Target: a volume per atom of 10.44 Å³, within 0.60 Å³, among 10 crystals of space group Pm. Candidates are calculated one at a time with WC in SIESTA. Candidates, with mean atomic mass as already known:

| candidate | mean atomic mass (u) |
|---|---|
| ZnAl6SiN8 | 23 |
| Mg2ZnCd5O8 | 50 |
| Sb4P3I3 | 96 |
| NiPdSiGe | 66 |
| Ge3Sn3N8 | 49 |
| Hf2SiSnO8 | 53 |
| ZnCd3TeSeS2 | 84 |
| MgZn2CdO4 | 41 |
| Co2Ni2Si3Ge | 49 |
| HfTiCN | 63 |

For crystals of space group Pm, earlier results indicate that mean atomic masses and volumes per atom mostly rise together. Candidates are chosen accordingly.

The first candidate is Co2Ni2Si3Ge, with a volume per atom of 12.06 Å³.

Too high. Next is MgZn2CdO4, with the lower mean atomic mass of 41 u, giving 12.96 Å³.

For MgZn2CdO4 the result moved the wrong way. This shows that mean atomic mass alone does not determine the outcome. The search continues. A candidate with a lower mean atomic mass should bring the value down. The next one is ZnAl6SiN8, whose mean atomic mass is 23 u, and it gives 10.51 Å³.

This is the crystal that was sought. The search ends.